Finding the right biaxial strain in the (001) plane for a chosen density in MgS (rock salt)

The goal is a density of 2.566 g/cm³ for MgS (rock salt), give or take 0.007 g/cm³. The question is what biaxial strain in the (001) plane gets there. We use RPBE calculations in Quantum ESPRESSO 7.5 to find out. Runs were possible at a fixed set of settings only. These were -1, 0, +1 and +2 %.

The first run is at 0 %. It gives 2.552 g/cm³.
It is known that stretching a crystal usually lowers its density. With the value too low, the search turns to −1 %. The result there is 2.587 g/cm³.
So the search stops here. The results for −1 % and 0 %, which are neighbours, enclose 2.566 g/cm³. Still, neither is within the tolerance. The closer result belongs to 0 %: 2.552 g/cm³. A straight line between the two would meet the target at about −0.4 %.